Which of 16 crystals that contain antimony has a maximum zone-centre phonon frequency without LO shift of 595 cm⁻¹, within 20 cm⁻¹? I calculate the maximum zone-centre phonon frequency without LO shift with PET-OMat-S in UPET, one candidate at a time. For each candidate I already have the mean atomic mass, shown in the table below.

```
candidate	structure	mean atomic mass (u)
Ga5Sb4P	R3m	86.7
Ga4SbAs2P	Pmm2	72.7
In2B3Sb5	R3m	87.1
LiHgSnSb2	P-4m2	114.0
Sb3N5	Imm2	54.4
Ti2BiSbO6	Cm	52.2
InNi2Sb	P4/mmm	88.5
Li2BiSbO6	P4/m	44.1
Mg2BiSbN4	I-4m2	54.4
SnSb2Te2Se2	R-3m	110.8
Al8SbAs7	Pm	53.9
Ga2BSbAs2	P3m1	70.3
Si2GeSb4	P2_1/m	88.0
Ca2SbBr	P-6m2	70.5
Ba2Pd4Sb3P	P4mm	109.7
Ga7SbAs6	I-4m2	75.7
```

I choose the candidates using a trend from earlier results: among crystals that contain antimony, the maximum zone-centre phonon frequency without LO shift is mostly lower where the mean atomic mass is higher.

Starting with Sb3N5, I find 811 cm⁻¹. Too high. The next candidate should have a higher mean atomic mass, so I pick Ga7SbAs6 (75.7 u), which gives 261 cm⁻¹. By a straight line through the two latest results, the target should lie at a mean atomic mass near 62.8 u. The remaining crystal closest to this is Ga2BSbAs2 (70.3 u). Its result is 584 cm⁻¹. This is the crystal I was after, which ends the search.